I looked for the thickness of a film with (10-10) faces that brings the band gap of BP (wurtzite) to 0.41 eV, within 0.01 eV, using LDA in VASP 6.6.1 and trying one setting after another. The geometries come from an earlier relaxation with PBE, not from these calculations. I should add that I can only run the calculations at 8.3, 11.1, 13.9 and 16.6 Å and at nothing in between.

To begin with I tried 8.3 Å, which gave 0.66 eV.
Because the run at the end of the range already gave too high a value, the remaining candidates all lay on one side of it. Of those, 11.1 Å was next, and it gave 0.51 eV.
The change was in the right direction, only too small, so I moved further to 16.6 Å. That gave 0.41 eV.
Since this lies within the tolerance, the search was complete after three runs.

The runs I mentioned are gathered in the following table, in the same order as I ran them.

| thickness (Å) | band gap (eV) |
|---|---|
| 8.3 | 0.66 |
| 11.1 | 0.51 |
| 16.6 | 0.41 |